### Finding the biaxial strain in the (111) plane that gives Ni (fcc) its target density

At which biaxial strain in the (111) plane does the density of Ni (fcc) hit 9.14 g/cm³, within 0.01 g/cm³? We find out by running MEAM calculations in LAMMPS. For this study, runs are limited to -1.5, -1, -0.5 and 0 %, with nothing in between.

First up is -1 %, giving 9.06 g/cm³. So far the result is too low. We know that stretching a crystal usually lowers its density, so that points to -1.5 % as the next setting. It gives 9.13 g/cm³. That is inside the tolerance, so the search stops here after two runs.